One at a time, 13 crystals of space group P6_3mc are calculated with PBEsol in ABINIT until one gives a formation energy of -0.809 eV/atom within 0.030 eV/atom. From earlier calculations, the mean nearest-neighbour distance of every candidate is already known and is given in the following table.

| candidate | mean nearest-neighbour distance (Å) |
|---|---|
| VAlC2 | 1.90 |
| NbAlWC | 2.29 |
| NbSiC2 | 1.95 |
| NbAlC2 | 2.02 |
| SnC | 2.18 |
| SiC | 1.88 |
| TaAlC2 | 2.02 |
| ZnS | 2.32 |
| TiAlWC | 2.26 |
| HfSiC2 | 1.96 |
| KSnAs | 2.90 |
| TaAlMoC | 2.28 |
| ZrTaAlC | 2.37 |

Earlier results for crystals of space group P6_3mc indicate that those with a larger mean nearest-neighbour distance mostly have a lower formation energy, which is used to guide the search.

For NbAlWC, the first candidate, the calculated formation energy is -0.333 eV/atom. Next is ZnS, whose mean nearest-neighbour distance of 2.32 Å is larger. Its result is -0.826 eV/atom. With this, the crystal sought is found after two runs.